Following the mean nearest-neighbour distance of Ta2NbN3 (P-62m) as the biaxial strain in the (0001) plane changes, up to the target value

Here the task is to find which biaxial strain in the (0001) plane gives Ta2NbN3 (P-62m) a mean nearest-neighbour distance of 2.204 Å, within 0.001 Å, and PBEsol calculations in SIESTA do the work. We're limited here, because the only settings available for a run are -1.5, -1, -0.5 and 0 %.

First we try 0 %. That gives 2.210 Å. The value so far is too high, and since stretching a crystal usually moves its atoms apart, the next setting to try is -1 %, which gives 2.201 Å. A straight line through the last two runs reaches the target at about -0.67 %. The nearest setting we can use is -0.5 %, and it gives 2.206 Å. So -1 % and -0.5 % sit next to each other in the list of settings, and the target, 2.204 Å, falls between their results, yet neither is close enough. The best we can do is -0.5 %, which gives 2.206 Å. Drawing a straight line between the two results, the target would be reached at about -0.70 %.